We seek, among 11 crystals that contain titanium, a crystal whose maximum zone-centre phonon frequency without LO shift equals 777.4 cm⁻¹ to within 20.0 cm⁻¹, calculating the maximum zone-centre phonon frequency without LO shift of each candidate in turn with UPET using PET-OMat-S.

As a starting point, the mean nearest-neighbour distance of every candidate is available from earlier calculations, and these values are given in the following table.

| candidate | structure | mean nearest-neighbour distance (Å) |
|---|---|---|
| ZrTi2VO8 | Cmm2 | 1.956 |
| TiNb3Al2Cu6 | P-3m1 | 2.630 |
| Ti3Co | P4/mmm | 2.646 |
| Y2MgTiS6 | P-6m2 | 2.512 |
| Ti2NiSi3 | C222 | 2.510 |
| Ti2NiWSi4 | Pm | 2.419 |
| TiSiC2 | P-4m2 | 1.953 |
| Ti2NbCN2 | P3m1 | 2.144 |
| TiTaAl9W | Fmm2 | 2.693 |
| TiCuRu2 | R3m | 2.665 |
| TiSiO4 | I-4m2 | 1.814 |

Earlier results for crystals that contain titanium show that those with a larger mean nearest-neighbour distance mostly have a lower maximum zone-centre phonon frequency without LO shift, and this trend guided the choice of candidates.

1. Calculated first, Ti3Co has a maximum zone-centre phonon frequency without LO shift of 271.7 cm⁻¹.
2. Since the target is undershot, the next candidate is TiSiO4, whose mean nearest-neighbour distance is smaller at 1.814 Å, and it returns 774.0 cm⁻¹.

This crystal is therefore the one that was sought, and the search ended there.